Calculations with PBE, performed in VASP, are used to determine the biaxial strain in the (010) plane at which the mean nearest-neighbour distance of Ca3MgF8 (Cmmm) equals 2.247 Å to within 0.002 Å. Within this study, a crystal can be evaluated at -3, -2, -1 and 0 % only.

The first run, at 0 %, gives 2.269 Å. The result up to this point is too high. Given that stretching a crystal usually moves its atoms apart, the setting -1 % is examined next. It gives 2.257 Å. A linear estimate from the last two runs places the target near -1.8 %. The closest setting available is -2 %, which yields 2.246 Å. This agrees with the target of 2.247 Å within the tolerance, and the search ends after three runs.

The following table summarises all runs in the sequence in which they were performed.

```
strain (%)  mean nearest-neighbour distance (Å)
0                                         2.269
-1                                        2.257
-2                                        2.246
```